## Zn5CdS6 (P3m1): steering its density with the biaxial strain in the (0001) plane

The task is to find the biaxial strain in the (0001) plane at which Zn5CdS6 (P3m1) has a density of 4.19 g/cm³, within 0.01 g/cm³. Calculations with PBEsol, run in GPAW 26.7.0, provide the answer. The available runs cover -1.5, 0, +1.5 and +3 % and nothing in between.

Starting from 0 %, the calculation gives 4.36 g/cm³. The value so far is too high. Since stretching a crystal usually lowers its density, the next setting to try is +1.5 %, which gives 4.27 g/cm³. Drawing a straight line through the last two points puts the target near +2.8 %. The closest setting we can use is +3 %, and it yields 4.19 g/cm³. With the target reached within the tolerance, no further runs are needed. In total the search took three runs.